**Ni3Cu (I4/mmm): setting the uniaxial stress by means of strain along [110] under uniaxial stress**

The question addressed here is which strain along [110] under uniaxial stress gives Ni3Cu (I4/mmm) a uniaxial stress of 5.52 GPa, with a tolerance of 0.70 GPa. The answer is obtained from MEAM calculations in LAMMPS. Runs can be carried out at -3, -1.5, +1.5 and +3 % only.

The first run, at +1.5 %, gives 2.98 GPa. With the value too low, the relation that more stretching needs more tensile stress determines the side on which to continue. The run at +3 % returns 5.39 GPa. The result matches the target within the tolerance, and the workflow stops after two runs.